## Screening crystals that contain calcium by band gap

Here the goal is a band gap of 4.771 eV, to within 0.300 eV, among 14 crystals that contain calcium. I did the calculations one by one with HSE06 in PySCF. All geometries had been relaxed with PBEsol before I ran these calculations.

Here are the candidates with their known mean atomic mass:

| candidate | mean atomic mass (u) |
|---|---|
| Ca4Te3Se (Pm-3m) | 78 |
| RbCaAs (P4/nmm) | 67 |
| CaCl2 (fluorite) | 37 |
| Ca2Sc2As2C (P-6m2) | 47 |
| CaSnTe2 (P4/mmm) | 103 |
| CaO (rock salt) | 28 |
| Ca4TeS3 (Pm-3m) | 48 |
| SrCaO2 (P-6m2) | 40 |
| CaS (rock salt) | 36 |
| CaGe2 (CdI2 type) | 62 |
| Ca3SnSe (Pm-3m) | 64 |
| CaF2 (fluorite) | 26 |
| CaSe (rock salt) | 60 |
| SrCaO2 (P4/mmm) | 40 |

For crystals that contain calcium, earlier results show that those with a higher mean atomic mass mostly have a smaller band gap, so I used that to guide the choice.

I began with CaO. Its band gap comes out at 5.206 eV. This is too high, so a crystal with a higher mean atomic mass is next: CaCl2, with 37 u. It gives 6.411 eV. That result for CaCl2 goes against the trend, so the mean atomic mass alone doesn't decide it. I continued from this point. Since the value is too high, the next choice is Ca2Sc2As2C, whose mean atomic mass is higher at 47 u. The result is 0.156 eV. To bring the value up, SrCaO2 (P-6m2) is chosen for its lower mean atomic mass (40 u). Result: 4.661 eV. So this crystal is the answer, after four runs.